Strain along [010] under uniaxial stress required for a target volume per atom in TiO2 (C2/m)

Task: find the strain along [010] under uniaxial stress at which the volume per atom of TiO2 (C2/m) reaches 12.185 Å³, within 0.006 Å³. Calculations with PET-OMat-S in UPET 0.3.1 answer this. Permitted settings for the runs are -3, -2, -1 and 0 %. Intermediate values are not available.

A first calculation at -2 % yields 12.149 Å³. The current value is too low, and stretching a crystal usually gives it more volume. The search therefore moves to -1 %. The result there is 12.186 Å³. That meets the target within the tolerance. The search stops here after two runs.